## Target effective hole mass search across crystals that contain zinc

Which of 11 crystals that contain zinc reaches an effective hole mass of 0.365 mₑ, within 0.020 mₑ? We compute candidates one by one using PBE in GPAW. Before these calculations, another method, PBEsol, relaxes the crystal structures.

Below, the table gives each candidate with its band gap from earlier calculations.

\begin{tabular}{lrr}
\hline
candidate & structure & band gap (eV) \\
\hline
Zn4Be2Te3Se3 & Cm & 1.46 \\
ZnO & zinc blende & 0.68 \\
MgZn2CdS4 & Pm & 2.05 \\
Zn3CdO4 & Pm & 0.35 \\
MgZnGe2O6 & R3 & 3.02 \\
Zn4Te3Se & P3m1 & 0.71 \\
MgZnHgTe3 & C222\_1 & 0.90 \\
MgZnPbS3 & P3m1 & 0.69 \\
ZnSiN2 & R-3m & 2.31 \\
MgZnSe2 & P3m1 & 1.67 \\
ZnBeSe2 & R3m & 2.35 \\
\hline
\end{tabular}

Within crystals that contain zinc, earlier results show that a larger band gap mostly means a larger effective hole mass. The search relies on this rule for these crystals only.

We start with MgZnPbS3 and get 0.399 mₑ.

We need a lower value and turn to ZnO, with a smaller band gap of 0.68 eV. It returns 0.379 mₑ.

This is the crystal we want, and the search ends.